Screening crystals that contain silver for a target mean nearest-neighbour distance

The question is which of 15 crystals that contain silver reaches a mean nearest-neighbour distance of 1.8545 Å, with a tolerance of 0.0400 Å. Candidates are calculated individually with PBE in VASP.

The mean atomic mass is already known for every candidate and is listed below.

\begin{tabular}{lr}
\hline
candidate & mean atomic mass (u) \\
\hline
Ag2Hg2BrCl3 (Pmm2) & 100 \\
CoAg2Au (Pmm2) & 118 \\
Al3FeNi3Ag (P4mm) & 53 \\
RbAgC2N2 (R-3) & 41 \\
GaCuAg (R3m) & 80 \\
MgAg4Ge (P-6m2) & 88 \\
AlAgSi2N4 (I-4) & 31 \\
AlAgTe2 (I-42d) & 98 \\
K4AgAuSb2 (C2/m) & 88 \\
Ta12AlAgPt2 (P2/m) & 169 \\
AlCu2Ag (Cmmm) & 65 \\
NiCuAgPt (Pmmm) & 106 \\
Ag10P2S8ICl3 (Cm) & 68 \\
Ag3PO4 (C2/c) & 52 \\
Al4AgRhRu2 (R-3m) & 65 \\
\hline
\end{tabular}

To steer the search, the trend from earlier results for crystals that contain silver is used. Where the mean atomic mass is higher, the mean nearest-neighbour distance is mostly larger as well. NiCuAgPt is calculated first and gives 2.6298 Å. Since the value is above the target, a crystal with a lower mean atomic mass is chosen next. This is RbAgC2N2 (41 u), which gives 1.6313 Å. Fitting a straight line to the last two points gives a target mean atomic mass near 56 u. Al3FeNi3Ag, with 53 u, is the nearest candidate left and gives 2.4944 Å. Joining the two most recent results by a straight line indicates a mean atomic mass of about 44 u. Among those left, Ag3PO4 (52 u) lies nearest and gives 1.8266 Å. With this result the target of 1.8545 Å is met, and the search stops after four runs.